The aim is to find which of 10 films that contain lead has a band gap of 0.477 eV, within 0.060 eV. The band gap is calculated with PBEsol in VASP, one candidate at a time.

For each candidate, the mean nearest-neighbour distance has been computed before. The following table lists these values.

| candidate | crystal structure | film | mean nearest-neighbour distance (Å) |
|---|---|---|---|
| Mg5Pb(10-10) | P-62m | 14.5 Å | 3.13 |
| MgPbO2(100) | P4/nmm | 6.0 Å | 2.12 |
| SnPb4Te5(11-20) | R-3m | 6.8 Å | 3.11 |
| SnPbSeS(11-20) | P3m1 | 8.2 Å | 2.72 |
| CaPbTeS(11-20) | – | 9 Å, S at the surface | 2.83 |
| MgPb(100) | Pmma | 16.0 Å | 3.19 |
| SnPb4Se5(110) | I4/mmm | 9.1 Å | 2.96 |
| LaMg2Ag4Pb(110) | – | 10 Å, Pb at the surface | 2.96 |
| PbO2(100) | rutile | 7.5 Å | 2.14 |
| Pb3Se2C3O7(010) | – | 8 Å, Se at the surface | 1.60 |

In earlier results for films that contain lead, candidates with a larger mean nearest-neighbour distance have mostly had a smaller band gap. This is used here to narrow the choice. The first calculation, for MgPb(100), yields a band gap of 0.000 eV. The result lies below the target, so the next choice is CaPbTeS(11-20), with a smaller mean nearest-neighbour distance of 2.83 Å. This gives 1.468 eV. A straight line through the last two results puts the target at a mean nearest-neighbour distance of about 3.07 Å. Of the crystals left, SnPb4Te5(11-20) comes nearest (3.11 Å), and it gives 0.000 eV. Since the last result is too low, SnPb4Se5(110) is chosen next for its smaller mean nearest-neighbour distance of 2.96 Å. The calculation gives 0.491 eV. The result falls within the tolerance, so this crystal is the one sought, found after four runs.